The task is to find the biaxial strain in the (11-20) plane that gives AlGaInN3 (P3m1) a volume per atom of 10.501 Å³. The result may differ from the target by 0.020 Å³. Each run uses PBE in Quantum ESPRESSO 7.5. Calculations are available only at -1.5, -0.75, 0, +0.75 and +1.5 %.

A first calculation at 0 % yields 10.372 Å³. The current value is too low. From physics, stretching a crystal usually gives it more volume. The search therefore moves to +1.5 %. This run gives 10.606 Å³.

A linear estimate from the last two runs puts the target near +0.83 %. The closest setting that can be used is +0.75 %. The run there gives 10.488 Å³. That meets the target of 10.501 Å³. No further runs are needed.

The runs described above are summarized in the next table. Their order is the order in which they were made.

| strain (%) | volume per atom (Å³) |
|---|---|
| 0 | 10.372 |
| 1.5 | 10.606 |
| 0.75 | 10.488 |